Sought is the biaxial strain in the (001) plane at which ZrTiN2 (P4/mmm) has a volume per atom of 11.325 Å³ (within 0.040 Å³). Calculations with MACE-MPA-0 in MACE 0.3.16 are used for this. Runs may be carried out at -2.4, -1.2, 0, +1.2 and +2.4 %, and at no other settings.

At 0 %, a value of 11.128 Å³ is found in the first run.

Because stretching a crystal usually gives it more volume, a value that is too low indicates on which side the next setting should lie. The setting +1.2 % was taken and yielded 11.319 Å³.

The target of 11.325 Å³ is reached within the tolerance. No further settings were tried.